# Screening point defects in crystals that contain copper for a target substitution energy

Which of 14 point defects in crystals that contain copper has a substitution energy of 5.951 eV, within 0.100 eV? The candidates are calculated one by one with MACE-MPA-0+D3(BJ) in MACE.

The table below gives, for each candidate, the change in volume per atom from earlier calculations.

```json
[
  {"candidate": "Cu2AgPS4", "crystal structure": "I-42m", "defect": "Hg-doped, cell of 32 atoms", "change in volume (%)": 2.6},
  {"candidate": "GaCuSe2", "crystal structure": "I-42d", "defect": "Zn-doped, cell of 32 atoms", "change in volume (%)": 0.0},
  {"candidate": "Cu2ZnSnS4", "crystal structure": "I-42m", "defect": "Sb-doped, cell of 32 atoms", "change in volume (%)": 0.8},
  {"candidate": "AlCuO2", "crystal structure": "P6_3/mmc", "defect": "Se-doped, cell of 32 atoms", "change in volume (%)": 4.0},
  {"candidate": "CdCu2GeSe4", "crystal structure": "I-42m", "defect": "P-doped, cell of 32 atoms", "change in volume (%)": -1.2},
  {"candidate": "Li5CuCl6", "crystal structure": "P3m1", "defect": "Na-doped, cell of 36 atoms", "change in volume (%)": 1.9},
  {"candidate": "CuBiSCl2", "crystal structure": "Cmcm", "defect": "As-doped, cell of 30 atoms", "change in volume (%)": 2.0},
  {"candidate": "AlGaCu2O4", "crystal structure": "P-3m1", "defect": "Si-doped, cell of 32 atoms", "change in volume (%)": -1.9},
  {"candidate": "InCuO2", "crystal structure": "R-3m", "defect": "Cd-doped, cell of 28 atoms", "change in volume (%)": 1.0},
  {"candidate": "CuSbS2", "crystal structure": "Pnma", "defect": "Ge-doped, cell of 32 atoms", "change in volume (%)": 0.6},
  {"candidate": "InCuSe2", "crystal structure": "I-42d", "defect": "Ti-doped, cell of 32 atoms", "change in volume (%)": -1.3},
  {"candidate": "TaCuS3", "crystal structure": "Pnma", "defect": "Nb-doped, cell of 40 atoms", "change in volume (%)": -0.1},
  {"candidate": "Cu2ZnSnSe4", "crystal structure": "I-42m", "defect": "Au-doped, cell of 32 atoms", "change in volume (%)": 1.5},
  {"candidate": "Cu3AgO2", "crystal structure": "R-3m", "defect": "Li-doped, cell of 24 atoms", "change in volume (%)": -2.1}
]
```

Within point defects in crystals that contain copper, earlier results show a higher substitution energy mostly accompanying a larger change in volume per atom, which guides the selection.

For Au-doped Cu2ZnSnSe4, the first candidate, the calculated substitution energy is 0.687 eV. The result lies below the target. Moving to a larger change in volume per atom, the next candidate is Hg-doped Cu2AgPS4, at 2.6 %, and it gives 0.921 eV. Since the value is too low, a candidate with a larger change in volume per atom follows, namely Se-doped AlCuO2 with 4.0 %. The calculation gives 5.920 eV. The result matches the target of 5.951 eV, so this is the crystal that was looked for.